Among 10 crystals of space group R3m, one with a minimum direct gap of 1.0 eV within 0.1 eV is sought. Each candidate is calculated separately using r2SCAN in VASP.

The table below lists the formation energy of each candidate, taken from earlier calculations.

| candidate | formation energy (eV/atom) |
|---|---|
| Zn3CdO4 | −1.50 |
| AlIn4Sb5 | −0.23 |
| Zn5Te4S | −0.60 |
| Cd3PbS4 | −0.69 |
| Al3GaSbAs3 | −0.47 |
| ScB4N5 | −0.96 |
| SiGe9 | 0.01 |
| LuScO3 | −3.81 |
| AlGa2InAs4 | −0.46 |
| Mg4CdSe2S3 | −1.40 |

The choice was guided by earlier results for crystals of space group R3m, in which a higher formation energy mostly comes with a smaller minimum direct gap.

1. The first calculation is for AlGa2InAs4 and gives 0.4 eV.
2. Because the result is too low, ScB4N5 is calculated next, as its formation energy of −0.96 eV/atom is lower. It gives 2.4 eV.
3. From the last two results, a linear estimate gives roughly −0.61 eV/atom for the formation energy. The candidate left that comes nearest is Zn5Te4S (−0.60 eV/atom). It gives 1.0 eV.

The search ends here, as this crystal fits the target. In total, three runs were made.